Here we go through 10 crystals that contain silicon, calculating the Young's modulus of one at a time with PET-OMAD-S in UPET 0.3.1, until one reaches 84 GPa within 10 GPa. Here are the volumes per atom of the candidates, from calculations done before.

```
candidate   structure  volume per atom (Å³)
V2Si3Ge          Amm2                 12.93
Si2Ge4SnPb       Fmm2                 25.36
PdSi        CsCl type                 13.86
Ti3WSi4          Pmm2                 14.46
HfNbSi4          F222                 15.06
WSiGe              Pm                 14.14
MgZn3Si4N8         P1                 10.37
ZrTaMoSi6          P2                 14.51
NbMoSi4          Cmme                 13.84
SrSi2          P4_332                 22.78
```

Earlier work on crystals that contain silicon shows that their Young's moduli mostly fall as their volumes per atom grow, so the volume per atom of a candidate is a fair guide to its Young's modulus.

First we calculate NbMoSi4 and obtain 314 GPa.

We need a lower value, so we choose SrSi2 with its larger volume per atom of 22.78 Å³. It gives 79 GPa.

The search ends here, since this crystal is the one sought.